Target: a density of 4.61 g/cm³ for InAs (zinc blende), within 0.09 g/cm³. The setting varied is share of In replaced by Al, and each run is carried out with PBE in VASP 6.6.1. The workflow supports runs at the following settings only: 0, 25, 50, 75 and 100 %.

The search begins with a run at 100 %. The result is 3.59 g/cm³. With the first run at the limit of the range giving too low a value, the remaining settings all lie on one side of it. Of these, 75 % is taken next. The result is 4.13 g/cm³. Drawing a straight line through the two most recent points suggests about 53 %. The closest setting that can be used is 50 %, yielding 4.60 g/cm³. That is within the tolerance of the target value, and no further runs are needed.

All runs from this workflow are summarised in the following table, in order of execution.

```
share replaced (%)	density (g/cm³)
100	3.59
75	4.13
50	4.60
```